Among 12 crystals of three elements, the one with a volume per atom of 10.77 Å³, within 0.40 Å³, was sought by calculating one candidate after another with MACE-MPA-0 in MACE 0.3.16. The following table gives the known mean atomic mass of each candidate.

| candidate | mean atomic mass (u) |
|---|---|
| Co3NiSi8 (Cmmm) | 38 |
| BaZrO3 (Imma) | 55 |
| GdAl3Au (I4mm) | 87 |
| BaPdO3 (P6_3/mmc) | 58 |
| ZnBi2O6 (P4_2/mnm) | 64 |
| Sc5Al2N7 (C2/m) | 27 |
| Mg5ZnO6 (C2/m) | 24 |
| W3TeO12 (Pmmm) | 54 |
| BaSrO4 (Cmmm) | 48 |
| AlIn3Se4 (Pm-3m) | 86 |
| InB2P3 (Imm2) | 38 |
| ScAl3C3 (P6_3/mmc) | 23 |

Earlier results for crystals of three elements show that those with a higher mean atomic mass mostly have a larger volume per atom, and this guided the choice of candidates.

For Mg5ZnO6, the first candidate, the calculated volume per atom is 9.72 Å³. As the result falls short of the target, Sc5Al2N7, with a higher mean atomic mass of 27 u, is calculated next and gives 10.66 Å³. The search closes with Sc5Al2N7, whose value of 10.66 Å³ meets the target of 10.77 Å³, after two runs.